The minimum direct gap of GaAlAs2 (R3m) was calculated with ABINIT 10.8.3 at the PBE level for several values of the strain along [0001] under uniaxial stress, until a value of 0.801 eV was reached within 0.010 eV. Prior to these calculations, all structures were relaxed at the LDA level. Only the settings -2.25, -1.5, -0.75 and 0 % could be sampled in the calculations.

The search was started at 0 %, where 0.996 eV was found. The first run sat at the edge of the available settings and exceeded the target. The search therefore moved inward to −0.75 %, where the result was 0.958 eV.

The result moved toward the target without reaching it. A run at −1.5 %, further in the same direction, gave 0.883 eV. A linear estimate from the previous two runs suggests −2.32 %. Accordingly, −2.25 % was chosen as the nearest available setting, yielding 0.801 eV. This result agrees with the target within the tolerance, so that no further runs were required.

A complete list of the runs, given in the order of execution, is provided in the table below.

| strain (%) | minimum direct gap (eV) |
|---|---|
| 0 | 0.996 |
| −0.75 | 0.958 |
| −1.5 | 0.883 |
| −2.25 | 0.801 |